I wanted to know at which pressure the volume per atom of HgCdTe2 (P3m1) reaches 32.39 Å³, within 0.10 Å³. I answered this with calculations using MACE-MPA-0+D3(BJ) in MACE 0.3.16. Only the settings 0, 1, 2 and 4 GPa are open to calculation here.

A first calculation at 0 GPa gives 35.15 Å³. The current value is too high. From physics, pressure lowers the volume per atom. The next setting is therefore 2 GPa, and there the value is 33.60 Å³. A straight line through the last two runs reaches the target at about 3.6 GPa. The nearest setting available is 4 GPa, which gives 32.43 Å³. I accepted this value, since it lies within the tolerance, and made no further runs.